GeSiC2 (P-6m2): reaching a target volume per atom by varying the strain along [1-100] under uniaxial stress

Target: a volume per atom of 14.151 Å³ for GeSiC2 (P-6m2), within 0.010 Å³. The strain along [1-100] under uniaxial stress is varied. Runs use PBE+D3(BJ) in Quantum ESPRESSO. Runs are available only at -3, -2, -1 and 0 %.

Starting at 0 % gives 14.434 Å³. Current value: too high. It is known that stretching a crystal usually gives it more volume. That points to −1 %, which gives 14.339 Å³. A straight line through the last two runs reaches the target at about −3.0 %. The nearest setting available is −3 %. It gives 14.145 Å³. This meets the target of 14.151 Å³. No further runs.